Screening crystals of space group P-3m1 for formation energy

Among 10 crystals of space group P-3m1, one with a formation energy of -0.45 eV/atom within 0.06 eV/atom is sought. Candidates are calculated one after another using LDA in Quantum ESPRESSO.

The volume per atom of every candidate is known from earlier calculations and is given in the following table.

\begin{tabular}{lr}
\hline
candidate & volume per atom (Å³) \\
\hline
SnPb2S3 & 24.258 \\
FeMoP2 & 12.557 \\
SrIn2H2 & 17.906 \\
Zr2MoN3 & 10.894 \\
RhRu & 13.195 \\
ZrHf2C3 & 12.167 \\
Al3Pd2 & 15.395 \\
Sc2VN3 & 9.798 \\
ReMoP2 & 13.807 \\
Sn3C & 22.890 \\
\hline
\end{tabular}

For crystals of space group P-3m1, previous results show a higher formation energy in most cases where the volume per atom is larger. This relation directs the search. For the first candidate, Al3Pd2, the calculation gives -0.82 eV/atom. This is too low, so a crystal with a larger volume per atom is taken next: SrIn2H2, whose volume per atom is 17.906 Å³. It gives -0.42 eV/atom. This crystal is therefore the one sought, and the search ends.